Here the search runs over 9 crystals that contain hafnium, seeking a band gap of 0.42 eV within 0.05 eV. We compute one candidate at a time, with LAK in VASP. The geometries used here come from an earlier relaxation with PBE+D3(BJ).

For each candidate the mean atomic mass is known in advance, as shown in the following table.

| candidate | mean atomic mass (u) |
|---|---|
| ZrHfTaVTe8 (P2/m) | 127 |
| HfSe2 (P2_1/c) | 112 |
| HfSeS (P2/m) | 97 |
| ZrHf3S8 (P2/m) | 74 |
| ZrHfV2Te8 (P2/m) | 116 |
| Hf2Te3Se (P3m1) | 136 |
| HfSe2 (Pca2_1) | 112 |
| HfPtS4 (P2/m) | 84 |
| HfPtSe4 (P2/m) | 115 |

Among crystals that contain hafnium, a higher mean atomic mass has mostly gone together with a smaller band gap in earlier results, and we use this to choose.

1. The search begins with Hf2Te3Se, which gives 0.00 eV.
2. That is too low, so next we take a crystal with a lower mean atomic mass: ZrHfV2Te8, whose mean atomic mass is 116 u. It gives 0.00 eV.
3. The value is below the target, so we turn to a crystal with a lower mean atomic mass. For HfSe2 (P2_1/c), at 112 u, the result is 1.03 eV.
4. From a straight line through the last two results, the target should lie at a mean atomic mass of about 114 u. Among the remaining crystals, HfPtSe4 is closest with 115 u. Its result is 0.42 eV.

That matches 0.42 eV within the tolerance, so this crystal is the one sought, found after four runs.